The share of Zr replaced by V is sought at which the formation energy of ZrWSi (P-62m) reaches -0.2879 eV/atom, within 0.0100 eV/atom. This is answered by calculations with r2SCAN in VASP 6.6.1. No settings other than 0, 33.3, 66.7 and 100 % can be used for the runs.

A first run at 0 % gives -0.5520 eV/atom. Too low a value was returned by the first run. That run had been made at an extreme setting. For this reason the remaining candidates all lie on one side, and 33.3 % is taken next. The result is -0.4295 eV/atom. A straight line through the last two results points to about 72 %. The closest available setting, 66.7 %, gives -0.3363 eV/atom.

The direction was right, but the step was too short. The next run is made at 100 %. The result is -0.2845 eV/atom. The result is close enough to -0.2879 eV/atom, and the search is complete. For exactly -0.2879 eV/atom, about 97.8 % would be needed. This is found by interpolation between the runs.